Finding the pressure that gives Ba2TiSnO6 (P4/mmm) a desired density

Calculations with PBEsol in VASP are used to determine the pressure at which Ba2TiSnO6 (P4/mmm) reaches a density of 6.917 g/cm³, allowing a deviation of 0.010 g/cm³. Calculations are available only at 0, 2, 4 and 6 GPa, so the answer can be given only in terms of these settings.

The first run, at 0 GPa, gives 6.714 g/cm³.
The present value is too low. Given that pressure raises the density, the appropriate step is towards 2 GPa, and the run at that setting returned 6.793 g/cm³.
The last two runs, joined by a straight line, suggest that the target lies at about 5.1 GPa. The next run therefore uses 6 GPa, the nearest setting available, and gives 6.944 g/cm³.
The results at 2 GPa and 6 GPa bracket the target, and the next run accordingly uses 4 GPa, which lies between them. It yields 6.870 g/cm³.
At this point the search stops without success. The results for 4 GPa and 6 GPa enclose the target of 6.917 g/cm³, yet these neighbouring settings both miss the tolerance. Of the two, 6 GPa comes closest with 6.944 g/cm³, and a linear estimate between them puts the target at approximately 5.3 GPa.